At which share of Zn replaced by Mg does the lattice parameter a of ZnO (wurtzite) reach 3.297 Å, within 0.002 Å? I ran SevenNet-l3i5 calculations in SevenNet to find out. The runs are limited to the following settings: 0, 16.7, 50, 83.3 and 100 %.

At 83.3 % the result is 3.312 Å.
The value is above the target, but one run says nothing about the slope. A second run at 50 % gives 3.297 Å.
That meets the target of 3.297 Å within the tolerance. The search is finished.